For Ba4ZrHf3S2O10 (P4mm), we look for the biaxial strain in the (001) plane that gives a band gap of 3.502 eV (within 0.010 eV). Calculations with HSE06@PBE in GPAW will tell us. A note on structures. These were relaxed with PBE before the calculations here. The answer must come from the settings we can actually run. Those are -1, 0, +1 and +2 %, and only those.

The first run is at +2 %. It gives 3.476 eV. The first run sat at the edge of the available settings. Its result was too low, so every remaining candidate lies on one side. We try 0 % and get 3.571 eV. A linear estimate from the last two runs puts the target near +1.5 %. We take the closest setting we have, +1 %. The result is 3.508 eV. This is close enough to the target of 3.502 eV. We stop here.